## Identifying a crystal with the required formation energy from among crystals of four elements

This memo sets out a search among 14 crystals of four elements for a formation energy of -1.220 eV/atom within 0.060 eV/atom, calculating one candidate at a time with PET-MAD-S 1.6 in UPET. The following table gives the known mean atomic mass for every candidate.

| candidate | mean atomic mass (u) |
|---|---|
| TaNb3Bi2As2 (Cm) | 128 |
| WMoSi3Ge (P4mm) | 73 |
| MgZn2CdS4 (P-42m) | 49 |
| Sc2Nb2CN3 (R-3m) | 41 |
| CdHgPF (P-6m2) | 91 |
| Ti3Al2W3C4 (P-3m1) | 66 |
| SrBPF10 (P-62m) | 25 |
| Hg6TeSe3S2 (Pm) | 136 |
| La4ZnHgSe8 (I-4) | 104 |
| HgSiSbAs (I2_12_12_1) | 106 |
| Cd2Hg4Te3S3 (P3m1) | 126 |
| GaPt6SiGe (P-6) | 149 |
| Ta2PN2Cl (Pc) | 76 |
| Al5Ga2InN8 (P-42m) | 31 |

The selection draws on earlier results for crystals of four elements, in which a higher mean atomic mass has mostly been accompanied by a higher formation energy.

The first candidate is CdHgPF, with a formation energy of -0.778 eV/atom. Being too high, this points towards a lower mean atomic mass. The candidate WMoSi3Ge, with a mean atomic mass of 73 u, gives -0.270 eV/atom. The result for WMoSi3Ge does not follow the trend with mean atomic mass, so the mean atomic mass is clearly not all that counts. Since the value is too high, the search moves to a lower mean atomic mass and takes Al5Ga2InN8 (31 u), which yields -1.181 eV/atom. This crystal fits the target, and the search stops here.